Candidates: 10 crystals that contain strontium. Target longitudinal speed of sound: 3.78 km/s, within 0.10 km/s. Method: PET-OMat-S in UPET 0.3.1, one candidate at a time.

Earlier calculations give the mean nearest-neighbour distance of each candidate:

| candidate | structure | mean nearest-neighbour distance (Å) |
|---|---|---|
| Sr3GaN3 | P6_3/m | 2.1951 |
| BaSrVSbO6 | F-43m | 2.1867 |
| SrYbMg4Sb4 | P2/m | 2.9320 |
| SrLiGaP2 | I-4m2 | 2.6326 |
| SrAg2S2 | P-3m1 | 2.7338 |
| SrAg2BiP | I4mm | 2.8374 |
| Sr7CaIn2Bi2 | Fmm2 | 3.4228 |
| BaSrMn2O6 | Fm-3m | 2.1389 |
| SrCoGe2O6 | C2/c | 1.8727 |
| RbSr3AsSe2 | P4/mmm | 3.1023 |

Earlier results for crystals that contain strontium show a trend. Those with a larger mean nearest-neighbour distance mostly have a lower longitudinal speed of sound. This guides the choice.

The opening candidate, Sr3GaN3, yields 4.94 km/s.

That is too high. The next candidate has a larger mean nearest-neighbour distance: SrLiGaP2, at 2.6326 Å. It gives 4.85 km/s.

The value lies above the target. A candidate with a larger mean nearest-neighbour distance is needed. RbSr3AsSe2, at 3.1023 Å, gives 3.63 km/s.

A straight line through the last two results points to a mean nearest-neighbour distance of roughly 3.0446 Å. Among those left, SrYbMg4Sb4 is nearest with 2.9320 Å. Its result is 3.75 km/s.

This is the crystal sought. The search ends after four runs.